The task was to identify which of 8 crystals that contain iron has a density of states near the Fermi level of 0.73 states/eV per atom within 0.01 states/eV per atom. The density of states near the Fermi level was computed successively for individual candidates with PBEsol in the unnamed plane-wave code. The following table gives the mean nearest-neighbour distance of the candidates, taken from earlier calculations.

| candidate | structure | mean nearest-neighbour distance (Å) |
|---|---|---|
| FeCo3B4 | Pm | 1.952 |
| FeMo | P4/nmm | 2.542 |
| FeMo | CsCl type | 2.571 |
| HfFe2 | cubic Laves | 2.573 |
| Fe3Co2 | I4/mmm | 2.425 |
| FeNi3 | Cu3Au type | 2.466 |
| MnFe3 | P4/mmm | 2.406 |
| FeCo | CsCl type | 2.427 |

Among crystals that contain iron, a larger mean nearest-neighbour distance has mostly been found together with a higher density of states near the Fermi level in earlier results, and the selection of candidates was guided accordingly. For HfFe2, the first candidate, the calculation yields 0.81 states/eV per atom. Since the result is too high, FeNi3, whose mean nearest-neighbour distance is smaller at 2.466 Å, was calculated next, giving 0.73 states/eV per atom. With the tolerance met, this crystal is identified as the one sought.